Using SevenNet-0 in SevenNet 0.13.0, we calculate the substitution energy of 12 selenium-doped crystals that contain nitrogen one at a time until one lies within 0.200 eV of 1.979 eV. The following table gives the change in volume per atom of the candidates, taken from earlier calculations.

```
candidate   crystal structure                      defect  change in volume (%)
GaIn5N6                  Pmm2  Se-doped, cell of 24 atoms                   5.3
YSc2N3                  P-3m1  Se-doped, cell of 24 atoms                   5.4
In3SbAsN                 P3m1  Se-doped, cell of 24 atoms                   1.8
Si3N4                   I-43d  Se-doped, cell of 28 atoms                   6.3
B4P3N                   P-43m  Se-doped, cell of 32 atoms                   1.1
AlIn4Sb3N2                R3m  Se-doped, cell of 30 atoms                   2.2
Ti3CN2                  P-3m1  Se-doped, cell of 24 atoms                   5.6
TaNb2N3                 P-6m2  Se-doped, cell of 24 atoms                   5.0
HfTiN2                 P4/mmm  Se-doped, cell of 32 atoms                   4.4
Al5BP2N4                 P3m1  Se-doped, cell of 48 atoms                   0.4
Hf5C2N3                  R-3m  Se-doped, cell of 30 atoms                   4.2
ZrHf2TiN4              I4/mmm  Se-doped, cell of 32 atoms                   4.1
```

The search is guided by earlier results for selenium-doped crystals that contain nitrogen: where the change in volume per atom is larger, the substitution energy is mostly higher too. Starting with Se-doped GaIn5N6, we get 0.269 eV. The value is too low. Se-doped Ti3CN2, with a larger change in volume per atom of 5.6 %, comes next and gives 3.976 eV. The result exceeds the target. We pick a crystal with a smaller change in volume per atom, Se-doped YSc2N3 at 5.4 %, and obtain 1.766 eV. This search ends after three runs with no match for the target of 1.979 eV. By the search rule, the change in volume per atom of the wanted crystal should lie between 5.4 % and 5.6 %. No candidate left on the list has a change in volume per atom there. The best result so far was that of Se-doped YSc2N3, at 1.766 eV.